# Data on SiC (wurtzite): lattice thermal conductivity at 300 K versus biaxial strain in the (0001) plane

The search described below seeks the biaxial strain in the (0001) plane at which SiC (wurtzite) has a lattice thermal conductivity at 300 K of 479 W/(m K), within 8 W/(m K), with every run done with PBEsol in VASP. Runs are available at -0.8, 0, +0.8 and +1.6 % and at no other settings, which means the setting in question can only be one of these.

The initial run is made at +1.6 % and gives 372 W/(m K). The first run sat at one end of the available settings, and its value came out too low. That left settings on one side only, so the search moved to +0.8 %, which gave 425 W/(m K). From a straight line through the last two runs, the target should be reached at about -0.02 %. The next run is therefore made at 0 %, the nearest setting available, and gives 478 W/(m K). The result is within the tolerance of the target, which concludes the search.